### Identifying a crystal of specified band gap among crystals that contain indium

The question addressed is which of 8 crystals that contain indium reaches a band gap of 0.417 eV, within 0.060 eV. The band gap is obtained candidate by candidate from rSCAN calculations in VASP. Structural relaxation was carried out beforehand with a different method, PBE. The following table gives the known mean atomic mass for every candidate.

```json
[
  {"candidate": "AgInTe2", "structure": "R3m", "mean atomic mass (u)": 119.5},
  {"candidate": "ScInO3", "structure": "R3c", "mean atomic mass (u)": 41.6},
  {"candidate": "InAlSb2", "structure": "R3m", "mean atomic mass (u)": 96.3},
  {"candidate": "In8AuPd", "structure": "C222", "mean atomic mass (u)": 122.2},
  {"candidate": "Ga3InSb4", "structure": "Pmm2", "mean atomic mass (u)": 101.4},
  {"candidate": "Al3InSb4", "structure": "Pmm2", "mean atomic mass (u)": 85.4},
  {"candidate": "LiMn2InTe4", "structure": "I-42m", "mean atomic mass (u)": 92.8},
  {"candidate": "InN", "structure": "wurtzite", "mean atomic mass (u)": 64.4}
]
```

For crystals that contain indium, earlier results indicate that the band gap is mostly smaller where the mean atomic mass is higher. This trend is used to choose the next candidate.

For In8AuPd, the first candidate, the band gap comes out as 0.000 eV.

Since the result is too low, the search moves to a lower mean atomic mass. The candidate Ga3InSb4, whose mean atomic mass is 101.4 u, gives 0.000 eV.

As the result falls short of the target, the next candidate should have a lower mean atomic mass. LiMn2InTe4, at 92.8 u, is chosen and yields 1.585 eV.

According to a linear estimate based on the last two results, the target corresponds to a mean atomic mass of about 99.1 u. InAlSb2, at 96.3 u, is the closest candidate remaining and gives 0.604 eV.

The screening stops here without a result. Taken together, the computed values and the selection rule indicate a mean atomic mass between 96.3 u and 101.4 u for the wanted crystal, and none of the candidates still untried lies in that range. The value closest to the target of 0.417 eV was 0.604 eV, obtained for InAlSb2.